Target for this search: a maximum zone-centre phonon frequency without LO shift of 437 cm⁻¹, within 30 cm⁻¹, among 9 crystals that contain tin. Candidates are calculated in turn with GFN1-xTB in tblite.

From earlier calculations, bulk modulus is already known for each candidate:

```
candidate,bulk modulus (GPa)
GeSnC14 (P-4m2),370
Si4Ge3Sn5 (P3m1),61
Si6Ge7Sn (R3),76
Si5Sn (Cmc2_1),72
Si4SnC5 (Cm),195
Si4Ge7Sn (P3m1),70
Ge4Sn3Pb (Amm2),63
Si5Sn (P31m),80
Si2SnC5 (P3m1),211
```

The choice of candidates draws on earlier results for crystals that contain tin, in which those with a higher bulk modulus mostly show a higher maximum zone-centre phonon frequency without LO shift.

The first candidate is Si5Sn (P31m), with a maximum zone-centre phonon frequency without LO shift of 481 cm⁻¹. Too high. Next is Ge4Sn3Pb, whose bulk modulus of 63 GPa is lower, with a result of 219 cm⁻¹. Too low. Next is Si6Ge7Sn, whose bulk modulus of 76 GPa is higher, with a result of 340 cm⁻¹. Closest so far is Si5Sn (P31m), at 481 cm⁻¹. Based on the results and the search rule, the wanted bulk modulus lies between 76 GPa and 80 GPa, but none of the candidates still untried falls there. The search is therefore closed without a match.